For TiTaSi4 (F222), we search for the strain along [100] under uniaxial stress that brings the mean nearest-neighbour distance to 2.549 Å, allowing a deviation of 0.001 Å. All runs use PET-OMat-S in UPET 0.3.1. Only the following settings are available for runs: 0, +1.5, +3 and +4.5 %.

The first run, at +3 %, gives 2.558 Å. At this stage the value is too high. Physics helps with the next step: stretching a crystal usually moves its atoms apart. We therefore choose 0 %, which gives 2.549 Å. That is within the tolerance, and the search is complete.